Finding the pressure that gives SrCaO2 (R-3m) the lattice parameter a we want

The question here is simple: which pressure gives SrCaO2 (R-3m) a lattice parameter a of 3.4748 Å, to within 0.0030 Å? We answer it step by step with r2SCAN calculations in the unnamed code. Each calculation has to use one of the settings listed here: 0, 2, 4 and 6 GPa.

Starting at 6 GPa, we obtain 3.4557 Å. At the moment the value is too low. It helps to recall that pressure usually shortens the lattice parameters. Following this, we choose 2 GPa, and the result is 3.4950 Å. If we draw a straight line through the last two results, it meets the target at roughly 4.1 GPa. We therefore run at 4 GPa, the closest available setting, and get 3.4746 Å. This lies within the tolerance, so the search is finished after three runs.